A chosen minimum direct gap sought among crystals of four elements

For 11 crystals of four elements, the aim was to find one with a minimum direct gap of 1.391 eV, within 0.200 eV. The minimum direct gap was obtained one candidate at a time, with r2SCAN+rVV10 in VASP 6.6.1.

Known values of the mean atomic mass for all candidates are listed below.

\begin{tabular}{lr}
\hline
candidate & mean atomic mass (u) \\
\hline
Sr2HfTiO6 (P4/mmm) & 49.76 \\
CdMoTeO6 (P-42\_1m) & 47.99 \\
NaMgBO3 (C2/c) & 17.68 \\
Hf2SiSnO8 (Immm) & 52.65 \\
GeBi3SbS7 (P3m1) & 87.15 \\
GeBiSb3Se7 (P3m1) & 99.97 \\
NaCNO (R3m) & 16.25 \\
SrSc2B2O7 (R32) & 25.93 \\
Li2MgSnS4 (Pc) & 35.64 \\
PtSn3SeS7 (P3m1) & 71.22 \\
NbTl3P2Cl2 (Fmm2) & 104.86 \\
\hline
\end{tabular}

Among crystals of four elements, earlier results indicate that the minimum direct gap is mostly smaller where the mean atomic mass is higher. This served as a guide in the search. A value of 4.680 eV was obtained for NaMgBO3, the first candidate. Too high a result was obtained, and the next candidate, GeBi3SbS7, was picked for its higher mean atomic mass of 87.15 u. Its result is 0.809 eV. A linear estimate from the last two results places the target at a mean atomic mass of about 76.71 u. The nearest remaining candidate is PtSn3SeS7, at 71.22 u, which gave 1.518 eV. The tolerance is met, so this is the crystal that was being looked for.